# Adjusting strain along a shortest lattice vector under uniaxial stress to reach a target band gap in Mo2Se3S (single layer)

The task is to find the strain along a shortest lattice vector under uniaxial stress that brings the band gap of Mo2Se3S (single layer) to 1.544 eV within 0.006 eV. To this end, calculations were performed with PBE in FLEUR MaX-R8.1. The structures used here were relaxed beforehand with PBEsol. It should be noted that results can be obtained only at 0, +0.8, +1.6 and +3.2 %.

The initial run was made at 0 % and produced 1.596 eV.

The first run used the setting at one end of the range, and its value came out too high. That leaves only the settings on one side, so +0.8 % is tried next. It gives 1.575 eV.

A linear estimate from the last two results places the target at about +1.98 %. The run was made at +1.6 %, the closest setting available, and yielded 1.548 eV.

The result is within the tolerance, so no further runs are required.